For TiTa4WC6 (C2/m), we look for the biaxial strain in the (100) plane that brings the strain normal to the plane to 1.7 %, within 0.2 %. Each run uses PBE in VASP. The settings we can actually compute are -2.4, -1.2, +1.2 and +2.4 %, and that is the full list.

We start at +1.2 % and get -0.9 %. Right now we are too low. Here the physics helps: a crystal that is stretched in a plane usually gets thinner across it. That points us to -1.2 %, which gives 0.9 %.

Fitting a straight line to the last two results, we land at roughly -2.3 %. The closest setting is -2.4 %, and there we get 1.8 %. With 1.8 % at -2.4 %, we meet the target of 1.7 % and stop.